Calculations with PBE in VASP 6.6.1 were made to find at which biaxial strain in the (0001) plane the strain normal to the plane of Sn3TeSe2 (P-3m1) would come to -1.4 %, with a tolerance of 0.2 %. No settings other than -1.5, -0.75, +0.75 and +1.5 % could be used for the runs.

A first run was made at -1.5 %. It gave 1.5 %. The current result was too high. As a crystal that is stretched in a plane usually gets thinner across it, the setting was moved to +0.75 %, where the value came out at -0.8 %. A linear estimate from the last two runs placed the target near +1.34 %. The run was made at the nearest available setting, +1.5 %, and gave -1.5 %. The result was therefore close enough to the target of -1.4 %, and no further runs were made.

The following table gathers all the runs in the order in which they were made.

\begin{tabular}{lr}
\hline
strain (\%) & normal strain (\%) \\
\hline
-1.5 & 1.5 \\
0.75 & -0.8 \\
1.5 & -1.5 \\
\hline
\end{tabular}